The aim is to determine at which biaxial strain in the (001) plane the strain normal to the plane of Bi4BrCl3O4 (Amm2) reaches -5.2 %, within 0.5 %. This is addressed with calculations at the SevenNet-0+D3(BJ) level in SevenNet. Calculations are available only at -3, -1.5, +1.5 and +3 %.

Starting at -1.5 %, the calculation gives 2.5 %. A crystal that is stretched in a plane usually gets thinner across it, as is known. As the value so far is too high, the search continues with +1.5 %, which produces -2.5 %. A straight line through the two most recent results suggests the target near +3.1 %. The closest available setting is at +3 %, and there the value is -5.1 %. The value is thus close enough to the target of -5.2 %, and the search concludes.